# Which of the crystals that contain boron has the wanted density

The task here is to find, among 14 crystals that contain boron, a crystal whose density is 3.20 g/cm³ within 0.20 g/cm³. Each candidate is calculated in turn with SevenNet-0 in SevenNet. Before the search begins, the mean atomic mass is known for all candidates. The values are listed below.

```
candidate       structure  mean atomic mass (u)
GaBP2                 R3m                  35.6
Sc2Al3BN6              Cm                  22.1
InB3As4             P-43m                  55.9
VB                   Cmcm                  30.9
YNi4B              P6/mmm                  55.7
Ni3B                 Pnma                  46.7
CuBSe2              I-42d                  58.1
Cs4Ga3BSe12            P1                  85.0
ScAl2BN4               Pm                  20.7
Ni2B               I4/mcm                  42.7
Hf3Co2RuB3           Amm2                  87.4
Co3NiB2              Fmm2                  42.9
Ba3CaMg2B3O9F3         R3                  35.0
MgScB4               Pmmm                  18.8
```

To guide the choice, we rely on earlier results for crystals that contain boron: in these, a higher mean atomic mass is mostly found together with a higher density.

1. The search opens with InB3As4, which gives 5.50 g/cm³.
2. This is too high, so the next candidate should have a lower mean atomic mass. We take Ba3CaMg2B3O9F3, with a mean atomic mass of 35.0 u, and obtain 3.98 g/cm³.
3. Drawing a straight line through the last two results, we expect the target near a mean atomic mass of 24.3 u. The closest remaining candidate is Sc2Al3BN6 (22.1 u), which yields 3.41 g/cm³.
4. We are above the target, so a crystal with a lower mean atomic mass comes next. For ScAl2BN4, with 20.7 u, the value is 3.34 g/cm³.

This time the target is met. ScAl2BN4 gives 3.34 g/cm³, found after four runs.